Question: at which share of In replaced by Ga does the lattice parameter a of In2AsP (Cm) reach 15.493 Å, within 0.060 Å? Answered by calculations with PET-OMAD-S in UPET 0.3.1. Restriction: the setting is limited to 0, 16.7, 66.7, 83.3 and 100 %.

Starting at 66.7 %: 14.986 Å. Below the target, with no direction known from a single run. Run 2, at 83.3 %: 14.750 Å.

By a straight line through the last two points, the target lies at about 31 %. Next run at 16.7 %, the nearest possible setting, gives 15.534 Å. The result lies within the tolerance around the target 15.493 Å. The search stops after three runs.